The aim is to find the share of La replaced by Y at which La2O3 (P-3m1) attains a band gap of 6.197 eV, to within 0.030 eV. Calculations with HISS in the unnamed plane-wave code provide the answer. Runs are available at 0, 25, 50, 75 and 100 % and at no other settings.

A first run at 0 % returns 5.931 eV.

With the first run at the edge of the range and its value too low, every remaining candidate lies on one side. The search turns to 50 % and obtains 6.199 eV.

This is within the tolerance of the target value, so the search ends.